### Tuning the minimum direct gap of MgZnF4 (Cmmm) by biaxial strain in the (001) plane

The question here is the biaxial strain in the (001) plane at which the minimum direct gap of MgZnF4 (Cmmm) comes to 8.71 eV, within 0.01 eV. It is answered by calculations with GLLB-SC in GPAW 26.7.0. All structures used here had first been relaxed with PBE. Calculations can be done at -2, -1, 0, +1 and +2 % and at no other setting.

Starting at 0 %, the result is 8.77 eV. This is too high, and one run does not show which way to go, so a second run is made at +2 %. It gives 8.63 eV. By a linear estimate from the last two runs, the target lies at about +0.9 %. The next run is at +1 %, the nearest available setting, and gives 8.72 eV. This agrees with 8.71 eV to within the tolerance, and the search is complete.